We look for a crystal among 11 crystals of the CsCl type with a Fermi velocity of 3.520 ×10⁵ m/s. A deviation of up to 0.400 ×10⁵ m/s is accepted. Each candidate is calculated separately with Quantum ESPRESSO at the LDA level. The crystal structures were relaxed beforehand with PBEsol.

The table below gives the known mean atomic mass of each candidate.

| candidate | mean atomic mass (u) |
|---|---|
| BeNi | 34 |
| CoCu | 61 |
| MnNi | 57 |
| AuSn | 158 |
| InCo | 87 |
| CoOs | 125 |
| MnRu | 78 |
| CoSi | 44 |
| MnCo | 57 |
| ZnAu | 131 |
| ZrRu | 96 |

For crystals of the CsCl type, earlier results link mean atomic mass and Fermi velocity. A higher mean atomic mass usually means a higher Fermi velocity. The choice follows that link.

For ZrRu, the first candidate, we get 6.874 ×10⁵ m/s. Since the value is too high, we look for a lower mean atomic mass. CoCu has 61 u. It gives 3.249 ×10⁵ m/s. This crystal matches the target within the tolerance. The search is done.